Target: a Debye temperature of 235.60 K ± 20.00 K, sought among 12 crystals of two elements. Each candidate is a separate SevenNet-l3i5 calculation in SevenNet. The candidates and their previously known mean atomic mass are listed here.

| candidate | mean atomic mass (u) |
|---|---|
| AuPd3 (Cu3Au type) | 129.06 |
| Ge3Pb (P-4m2) | 106.27 |
| FeIr3 (Cu3Au type) | 158.13 |
| Co12W (Im-3) | 68.54 |
| V3Rh5 (Amm2) | 83.42 |
| NbMo3 (P2/m) | 95.19 |
| Co2Ir (Immm) | 103.36 |
| AlN (zinc blende) | 20.49 |
| PtSe (rock salt) | 137.03 |
| CuAu3 (Cu3Au type) | 163.61 |
| NbP (WC type) | 61.94 |
| Mn3Ga (Pm-3n) | 58.63 |

Among crystals of two elements, a higher mean atomic mass has mostly gone with a lower Debye temperature in earlier results. The search used this as a guide.

The search begins with NbMo3, whose Debye temperature comes out at 287.93 K. As the result exceeds the target, the next candidate has a higher mean atomic mass. Co2Ir (103.36 u) yields 416.75 K. The rule of thumb fails for Co2Ir: its result is further from the target than before. Mean atomic mass therefore cannot be the only factor, and the search continues. With the result too high, the next choice is PtSe, which has a higher mean atomic mass (137.03 u). The calculation gives 207.93 K. On a linear estimate the target corresponds to a mean atomic mass of about 132.57 u. Among those left, AuPd3 lies closest with 129.06 u. Its result is 246.63 K. The result lies within the tolerance, which makes this the crystal being looked for.